Sought is the crystal among 10 crystals that contain sodium with a transverse speed of sound of 2.2 km/s, within 0.1 km/s. The transverse speed of sound is calculated one candidate at a time with WC in SIESTA. Values of volume per atom already calculated for the candidates are collected in the following table.

```
candidate,structure,volume per atom (Å³)
NaH,rock salt,13.9
Na4HgAs2,R-3m,27.9
KNa3O2,Pn-3m,16.4
KNa2Cl3,Immm,25.3
NaYS2,R-3m,22.3
NaSbSe2,R-3m,25.8
Na4HgSb2,R-3m,33.0
Na2YTe2F,Cmmm,27.9
NaLiCu2Se2,P4mm,17.6
NaGe2,CdI2 type,23.8
```

In choosing among the candidates, use is made of the observation that, for crystals that contain sodium, a larger volume per atom mostly goes with a lower transverse speed of sound.

1. A transverse speed of sound of 3.8 km/s is obtained for NaH, the first candidate.
2. Since the value is too high, Na4HgAs2 is calculated next for its larger volume per atom of 27.9 Å³. The result is 1.7 km/s.
3. From a straight line through the two latest results, a volume per atom of about 24.6 Å³ is expected. Of the remaining crystals, KNa2Cl3 (25.3 Å³) is nearest, giving 2.4 km/s.
4. A linear estimate from the last two results places the target near a volume per atom of 26.0 Å³. The closest remaining candidate, NaSbSe2 at 25.8 Å³, yields 2.2 km/s.

The search among the crystals ends here, since this one fulfils the condition.